The aim was to find the biaxial strain in the (0001) plane at which the mean nearest-neighbour distance of Co3Pt2 (P-3m1) reached 2.5387 Å, within 0.0007 Å. This was done with MACE-MPA-0 calculations in MACE. Runs could be performed only at -1.5, -0.75, 0, +0.75 and +1.5 %.

The first value obtained, at 0 %, was 2.5337 Å.

At this stage the result was too low. It is known that stretching a crystal usually moves its atoms apart, so the search moved to +0.75 %. There the value was 2.5374 Å.

Continuing in the same direction as the last step, a run at +1.5 % gave 2.5409 Å.

No setting met the tolerance. The neighbouring settings +0.75 % and +1.5 % bracketed the target of 2.5387 Å, and the nearer result came from +0.75 %, at 2.5374 Å. Linear interpolation between them placed the target at about +1.03 %.